Calculations with VASP 6.6.1, using r2SCAN, are employed to determine the biaxial strain in the (110) plane at which the phonon-limited electron mobility at 300 K of BeS (zinc blende) equals 470.8 cm²/(V s) to within 10.0 cm²/(V s). The mobility also draws on other calculations: HSE06 bands from VASP, and GGA electron–phonon couplings from Quantum ESPRESSO. Calculations are, however, available only at -1.5, -0.75, 0, +0.75 and +1.5 %, so the answer must be drawn from these settings alone.

At 0 %, the calculation yields 508.4 cm²/(V s). This is too high, and a single run does not show in which direction to proceed, so a second run is made at +1.5 %. It gives 439.3 cm²/(V s). Taking the last two results to lie on a straight line gives an estimate of about +0.82 %, and the run is made at the nearest available setting, +0.75 %. It gives 473.1 cm²/(V s). The result lies within the tolerance, so no further runs are needed.